## Screening elemental crystals by Sommerfeld coefficient

Which of 9 elemental crystals has a Sommerfeld coefficient of 3.082 mJ/(K²·mol of atoms), within 0.100 mJ/(K²·mol of atoms)? The Sommerfeld coefficient is calculated with PBEsol+DMFT in w2dynamics 1.1.5 on the bands of Quantum ESPRESSO 7.5, one candidate at a time. The crystal structures were relaxed beforehand with r2SCAN. DMFT describes the paramagnet at 600 K.

Known values of the quasiparticle mass enhancement, from earlier calculations:

| candidate | mass enhancement |
|---|---|
| Mn (fcc) | 1.774 |
| Ru (fcc) | 1.223 |
| Mo (Ibam) | 1.124 |
| Pd (R-3m) | 1.303 |
| V (bcc) | 1.359 |
| Nb (fcc) | 1.137 |
| Pd (bcc) | 1.219 |
| Rh (P6_3/mmc) | 1.233 |
| Mo (fcc) | 1.132 |

In earlier results for elemental crystals, quasiparticle mass enhancement and Sommerfeld coefficient mostly rise together. A candidate with a larger quasiparticle mass enhancement is therefore expected to have a larger Sommerfeld coefficient.

The search starts with V, which gives 5.606 mJ/(K²·mol of atoms). The last result is too high. A smaller quasiparticle mass enhancement points to Mo (Ibam) (1.124), which gives 3.109 mJ/(K²·mol of atoms). The result lies within the tolerance, so this is the crystal being sought.